The task was to find the biaxial strain in the (001) plane that brought the mean nearest-neighbour distance of ThGeO4 (I4_1/a) to 1.895 Å, within 0.001 Å. Each run was a PET-OMat-S calculation done in UPET 0.3.1. We restricted ourselves to -1.5, -0.75, 0, +0.75 and +1.5 %, because no calculations could be carried out at any other setting.

The first run, at +1.5 %, gave 1.906 Å. We were too high at this stage. Since stretching a crystal usually moves its atoms apart, we moved to 0 %, on the side that should correct this. That run gave 1.893 Å. We knew the target lay somewhere between 0 % and +1.5 %. So we ran +0.75 %, between those two settings, and obtained 1.899 Å. Neither 0 % nor +0.75 % gave a result within the tolerance, although the target of 1.895 Å fell between them, and no setting lay between these two. The best we could do was 0 %, at 1.893 Å. Drawing a straight line between the two results, we estimated that the target would be reached at about +0.25 %.